For Zn3P2 (Pn-3m), the question is which pressure brings the density to 4.85 g/cm³ within 0.03 g/cm³. Calculations with PBE in VASP were used to find out. For this part of the report, the only settings that could be modelled were 0, 4, 8 and 12 GPa.

The search began with a run at 0 GPa, giving 4.60 g/cm³. It is known that pressure raises the density. As the result up to this point was too low, this pointed towards 8 GPa, which gave 5.04 g/cm³. A linear estimate based on the last two runs gives about 4.5 GPa. The nearest available setting is 4 GPa, and there the result is 4.84 g/cm³. This is within the tolerance, so the search ended here.